We search for the biaxial strain in the (0001) plane that brings the in-plane stress of Mg2ZnO3 (P-3m1) to 4.002 GPa ± 1.000 GPa. All runs use r2SCAN+D4 in the unnamed code. Only the settings -2.4, -1.2, +1.2 and +2.4 % can be used.

First run: -2.4 %, giving -10.503 GPa.
The value so far is too low. Since more stretching needs more tensile stress, the next setting is -1.2 %. It gives -5.024 GPa.
From a straight line through the last two points, the target lies at about +0.8 %. The run at +1.2 % gives 4.576 GPa.
This is within the tolerance, so the search ends.